The question was what strain along [010] under uniaxial stress brings the mean nearest-neighbour distance of HfTa3O8 (Pmmm) to 2.0009 Å, give or take 0.0010 Å. I searched for the answer with PBEsol in the unnamed plane-wave code. I can't choose the setting freely. The runs can be done at -4.5, -3, -1.5 and 0 % and at no other values.

Starting at 0 %, I got a value of 2.0209 Å. The last result was too high, and since stretching a crystal usually moves its atoms apart, −1.5 % was the sensible next setting. That run gave 2.0145 Å. From a linear estimate based on the last two results, the target should lie near −4.7 %. I ran the closest available setting, −4.5 %, and got 2.0003 Å. This is close enough to 2.0009 Å, and the search ended with that run.